The task is to find the thickness of a film with (110) faces that brings the mean nearest-neighbour distance of Al5Fe3 (P4/mmm) to 2.4483 Å, within 0.0020 Å, using PBEsol in the unnamed plane-wave code. Our options for the calculation are 4.1, 6.2, 8.3 and 10.4 Å. Any answer has to be one of these.

First we try 8.3 Å, which gives 2.4428 Å. Too low, then. With a single point there's no telling which direction helps, so we try 4.1 Å and get 2.4844 Å. Since 4.1 Å and 8.3 Å fall on opposite sides of the target, 6.2 Å, which sits between them, is next. It gives 2.4486 Å. Here the result is inside the tolerance, and the search is done after three runs.